Sought is a crystal among 14 sheets that contain sulfur whose electron affinity lies within 0.100 eV of 5.345 eV. Calculations use r2SCAN+D3(BJ) in VASP 6.6.1, one candidate after another. For each candidate, earlier calculations provide the band gap:

```
candidate,form,band gap (eV)
Hf4TiSnS12,single layer,0.86
In2S3,3 layers,1.16
Sb2S2O,single layer,2.23
Hf3SeS5,3 layers,1.41
Bi2S3,3 layers,1.07
ZrHf4S10,2 layers,1.51
Hf3SnSe2S6,2 layers,0.28
Hf4Se3S5,single layer,1.24
ZrSnS4,single layer,0.66
ZrHfSn2S8,2 layers,1.60
In6Te2Se3S,single layer,1.92
Ga2NiS4,single layer,1.16
Cu2SO4,2 layers,1.93
Bi2S2O,2 layers,0.91
```

Earlier results for sheets that contain sulfur show that those with a larger band gap mostly have a smaller electron affinity. This guides the choice of the next candidate.

1. The search begins with Hf3SnSe2S6, which gives 6.285 eV.
2. The result lies above the target, so Hf4TiSnS12, whose band gap is larger at 0.86 eV, is tried. It gives 5.838 eV.
3. By a linear estimate from the last two results, the target lies at a band gap near 1.50 eV. Closest among the rest is ZrHf4S10, at 1.51 eV, which gives 5.181 eV.
4. The straight line through the last two points meets the target at a band gap near 1.35 eV. The candidate closest to this is Hf3SeS5 (1.41 eV): 5.112 eV.
5. With Hf3SeS5, the result moved away from the target, which the rule of thumb did not predict. Band gap is not everything, and the search continues. Since the value is too low, the search moves to a smaller band gap. The choice is Hf4Se3S5 (1.24 eV), which gives 5.018 eV.
6. The rule of thumb fails for Hf4Se3S5, whose result moved away from the target. Since band gap does not settle it alone, the search goes on. To bring the value up, Bi2S3 is taken next, since its band gap is smaller (1.07 eV). The result is 5.246 eV.

Since this result meets the target within the tolerance, this crystal is the answer.